# Finding the thickness of a film with (11-20) faces that gives LiGaSe2 (R3m) a chosen band gap

I tried to determine the thickness of a film with (11-20) faces at which LiGaSe2 (R3m) reaches a band gap of 1.45 eV, allowing a deviation of 0.04 eV. All runs were done with PBE in VASP 6.6.1. My calculations are limited to the settings 4.1, 6.1, 8.1 and 10.1 Å.

I began with a run at 4.1 Å, which gave 2.58 eV.

Since I had started at one end of the range and the result was too high, I could only move in one direction. I chose 6.1 Å next, and it gave 1.45 eV.

Because this result is within the tolerance of the target, I did not need any further runs.